Which of 12 crystals of space group Pm has a density of 6.517 g/cm³, within 0.200 g/cm³? We calculate the density for one candidate at a time. Each run uses SevenNet-0+D3(BJ) in SevenNet. The mean atomic mass is already known for each candidate. The table lists it.

```
candidate,mean atomic mass (u)
GaIn3Se4,91.3
K8Si3SnO12,29.5
GeSn3Se7S,84.5
MgHg3S4,94.3
Bi4Te3Se3,145.6
Bi4S4I3Cl,115.0
CsNaH2O2,31.7
Bi4S4ICl3,99.8
MgHg3Se4,117.7
Mo2TeSeS2,77.1
MgHg3Te4,142.1
MgHg3O4,86.3
```

We know something about crystals of space group Pm from earlier results. Their mean atomic mass and density mostly rise together. So a candidate with a higher mean atomic mass likely has a higher density.

Bi4S4ICl3 is calculated first. Its density is 6.275 g/cm³.

We are below the target. Next is MgHg3Se4, with a higher mean atomic mass of 117.7 u. Its result is 6.816 g/cm³.

Draw a straight line through the last two points. It meets the target at a mean atomic mass of about 107.8 u. We take Bi4S4I3Cl, with 115.0 u, which gives 6.639 g/cm³.

The result is close enough to the target. This crystal is the answer.